For ZnW6SiSe6 (P-6), we look for the strain along [0001] under uniaxial stress at which the mean nearest-neighbour distance equals 2.663 Å to within 0.001 Å. Each run uses PBE in GPAW. Calculations can be done at 0, +0.75, +1.5 and +2.25 % only, which sets the resolution of the answer.

A first run at 0 % yields 2.672 Å. Run one was made at the edge of the available settings. Its value was too high, which leaves settings on one side only. Setting +0.75 % comes next and gives 2.667 Å. A straight line through the last two runs reaches the target at about +1.35 %. The nearest available setting is +1.5 %, which gives 2.663 Å. That meets the target of 2.663 Å within the tolerance. The search ends after three runs.

All runs so far are collected below in the order they were carried out.

```
strain (%)  mean nearest-neighbour distance (Å)
0                                         2.672
0.75                                      2.667
1.5                                       2.663
```